Which of these 16 crystals of space group P1 has a volume per atom of 36.813 Å³, within 1.000 Å³? We calculate the volume per atom one candidate at a time with PBE in VASP.

We already have the mean atomic mass of each candidate, shown below.

```
candidate,mean atomic mass (u)
MgW2P2O10,40.9
Si3GeC2S2O2,27.7
MgCr2P2O10,23.3
YScNb2O8,37.3
In4As2PN,81.8
Pd4AsP3Br4,76.1
NiRuSiGe,65.1
AlGa3In2As3P3,65.3
In2CdTe4,121.8
Al3In3AsP5,54.6
Li2AsPSe4,54.5
MgMo2P2O10,29.2
SiGeSnO6,35.0
CsRbLu2Se4,110.5
HfSnTeSe2S,102.5
Si2GeSn3Se12,79.6
```

Earlier results for crystals of space group P1 show that those with a higher mean atomic mass mostly have a larger volume per atom. We use this to choose the next candidate.

For Al3In3AsP5, the first candidate, the volume per atom is 23.864 Å³. Too low. We move to a higher mean atomic mass and take HfSnTeSe2S, with 102.5 u, which gives 35.829 Å³. So this crystal is the one we were looking for.